**Locating a crystal with a set density of states near the Fermi level among crystals of space group Cmcm**

This report covers a search among 11 crystals of space group Cmcm for a density of states near the Fermi level of 0.27 states/eV per atom within 0.02 states/eV per atom. Each candidate is calculated separately with WC in SIESTA. The mean nearest-neighbour distance of each candidate is known from earlier calculations and is listed below.

| candidate | mean nearest-neighbour distance (Å) |
|---|---|
| CaSi | 2.7481 |
| CaSn | 3.0753 |
| CaCuSeO | 2.2084 |
| SrCuO2 | 2.0407 |
| CaCuSO | 2.1627 |
| SrBi | 3.3966 |
| LaAu | 3.0760 |
| Re3B | 2.2237 |
| MoB | 2.0819 |
| NiB | 1.9371 |
| SrPb | 3.2694 |

In earlier results for crystals of space group Cmcm, mean nearest-neighbour distances and densities of states near the Fermi level mostly moved in the same direction: a larger mean nearest-neighbour distance, a higher density of states near the Fermi level. This trend guides the selection here. First candidate: CaSn. Calculated density of states near the Fermi level: 0.48 states/eV per atom. Too high. Moving to a smaller mean nearest-neighbour distance, CaCuSeO (2.2084 Å) is calculated and yields 0.40 states/eV per atom. The value exceeds the target. Next is NiB, which has a smaller mean nearest-neighbour distance (1.9371 Å). Result: 0.28 states/eV per atom. The value agrees with 0.27 states/eV per atom within tolerance, which identifies this crystal as the one being searched for.